The task is to find the biaxial strain in the (001) plane at which the volume per atom of La2TiO5 (Pnma) reaches 15.28 Å³, within 0.02 Å³. Each run is a PBEsol calculation in Quantum ESPRESSO. Only the settings -2, -1, 0, +1 and +2 % are supported for runs.

The initial run is made at 0 % and gives 15.18 Å³.

The current value is too low. Since stretching a crystal usually gives it more volume, the next run uses +1 %, which gives 15.29 Å³.

The target of 15.28 Å³ is met within the tolerance after two runs.